Screening crystals that contain lanthanum for a target formation energy

This study searches among 14 crystals that contain lanthanum for one with a formation energy of -0.78 eV/atom, to within 0.10 eV/atom, calculating candidates one by one with PBE in VASP.

The mean atomic mass is already known for each candidate and is listed in the following table.

| candidate | structure | mean atomic mass (u) |
|---|---|---|
| La6Mn6Si17 | I-43m | 56.6 |
| LaIn2Ni9 | P4/mbm | 74.7 |
| LaAlAu3Si | P2/m | 130.8 |
| SrLa3Co4P4 | P4mm | 72.0 |
| LaN | rock salt | 76.5 |
| LaY5Nb2O14 | C2/m | 45.1 |
| LaIn4Ni2 | Pnma | 102.2 |
| LaY3O6 | R3 | 50.2 |
| LaAlO3 | Cm | 42.8 |
| LaZr3Si4 | Pm | 65.6 |
| LiLa2Ni2 | P4/mbm | 80.4 |
| LaNiP | P6_3/mmc | 76.2 |
| KLaSn2O6 | Fm-3m | 51.1 |
| La2MnSn4 | Cmmm | 115.4 |

The search is guided by a trend seen in earlier results for crystals that contain lanthanum, where a higher mean atomic mass mostly comes with a higher formation energy. We begin with LaIn2Ni9, for which the calculation gives -0.21 eV/atom. The result lies above the target, so the next choice is LaZr3Si4, with a lower mean atomic mass of 65.6 u. This gives -0.77 eV/atom. The result falls within the tolerance, so this crystal is the one sought, found after two runs.